I looked for a crystal among 14 mercury-doped crystals that contain gallium whose substitution energy is 0.683 eV, allowing 0.100 eV either way, using SevenNet-0 in SevenNet on one candidate at a time. For reference, here is the distance to the site's neighbours of every candidate from earlier calculations.

| candidate | crystal structure | defect | mean distance to neighbours (Å) |
|---|---|---|---|
| AlGaInN3 | P3m1 | Hg-doped, cell of 36 atoms | 2.2185 |
| GaIn2As2P | P3m1 | Hg-doped, cell of 24 atoms | 2.6361 |
| ScGaInN3 | P3m1 | Hg-doped, cell of 24 atoms | 2.3058 |
| GaN | zinc blende | Hg-doped, cell of 32 atoms | 2.2126 |
| TiGaCu6 | P4/mmm | Hg-doped, cell of 32 atoms | 2.7022 |
| GaAlP2 | P-4m2 | Hg-doped, cell of 32 atoms | 2.5429 |
| GaInSbAs | R3m | Hg-doped, cell of 28 atoms | 2.7226 |
| Al2GaInN4 | Pm | Hg-doped, cell of 32 atoms | 2.2741 |
| AlGaCu2O4 | P-3m1 | Hg-doped, cell of 32 atoms | 2.0883 |
| AlGaAg2Se4 | I-4 | Hg-doped, cell of 32 atoms | 2.6730 |
| GaAlAs2 | Cm | Hg-doped, cell of 36 atoms | 2.6273 |
| Ti2GaCuO6 | R3 | Hg-doped, cell of 40 atoms | 2.3338 |
| Ti2AlGa | Pmmm | Hg-doped, cell of 32 atoms | 2.8904 |
| GaAlN2 | C222 | Hg-doped, −0.5% biaxial strain in the (110) plane, cell of 32 atoms | 2.1979 |

I rely on a trend seen in earlier results for mercury-doped crystals that contain gallium: those with a larger distance to the site's neighbours mostly have a lower substitution energy.

The first candidate is Hg-doped TiGaCu6, and its substitution energy comes out as 1.137 eV. That is too high, so I take a crystal with a larger distance to the site's neighbours: Hg-doped GaInSbAs, with 2.7226 Å. It gives 0.611 eV. I stopped here, since this crystal fits the target of 0.683 eV.